Screening of crystals that contain silver for a chosen longitudinal speed of sound

Target: a longitudinal speed of sound of 3.77 km/s, within 0.06 km/s. Candidates: 14 crystals that contain silver. Each is calculated in turn with PET-OMat-S in UPET 0.3.1. The table lists the known mean atomic mass of each candidate.

```
candidate    structure  mean atomic mass (u)
InCu2Ag          P-3m1                 87.45
TiAlCoAg          Pmmm                 60.41
Ag2AuIr           Pmm2                151.23
CuAgRh            P3m1                 91.44
TiAlAg2         P4/mmm                 72.65
NiAg            P4/mmm                 83.28
Al8Ag3Au4Pt         P1                 95.15
CoCu2Ag          P-6m2                 73.47
AgPd2Sn2          P3m1                111.63
AgAuPdSn            Pm                132.49
Cu3AgP4Se4          Pm                 61.52
Ag3BiS3            R3c                 89.82
In3Cu3AgSn        Pmm2                 95.21
Ga2AgAsS2        I-4m2                 64.39
```

For crystals that contain silver, earlier results link the mean atomic mass to the longitudinal speed of sound. A higher mean atomic mass mostly means a lower longitudinal speed of sound. Candidates are chosen accordingly.

First, TiAlCoAg is tried. Its longitudinal speed of sound is 5.35 km/s.

Too high. The next pick is AgPd2Sn2, whose mean atomic mass is higher, at 111.63 u. It gives 3.77 km/s.

The tolerance is met. This crystal is the result of the search.